Which of 12 crystals of space group P4/mmm has a density of 10.26 g/cm³, within 0.50 g/cm³? The density is calculated with PBEsol in the unnamed code, one candidate at a time.

Each candidate's mean atomic mass is known beforehand and given in the table.

| candidate | mean atomic mass (u) |
|---|---|
| Ba2ZrHfO6 | 64.04 |
| RhW | 143.38 |
| MgTi6AlC2 | 36.25 |
| BaZr2PbO6 | 62.30 |
| Ti2Al5W | 51.81 |
| KScNb2O6 | 36.59 |
| LiMgPt6 | 150.22 |
| Fe4Co3Pd | 63.32 |
| V2MnFe | 53.17 |
| RuMoSi4 | 51.56 |
| Fe5Pd4Pt | 90.00 |
| La2NiSiS6 | 55.70 |

Previous calculations on crystals of space group P4/mmm show a tendency for the density to be higher when the mean atomic mass is higher, and this informs the selection.

First, KScNb2O6 is calculated, giving 4.88 g/cm³. The result falls short of the target, so the search turns to a higher mean atomic mass. With Fe5Pd4Pt, whose mean atomic mass is 90.00 u, the value is 11.28 g/cm³. Since the result is too high, Ba2ZrHfO6 is chosen next for its lower mean atomic mass of 64.04 u. The result is 7.34 g/cm³. The search ends here without a match. On the results so far and the rule guiding the search, the sought crystal should have a mean atomic mass between 64.04 u and 90.00 u, but none of the untried candidates falls in that range. The nearest result was that of Fe5Pd4Pt, at 11.28 g/cm³.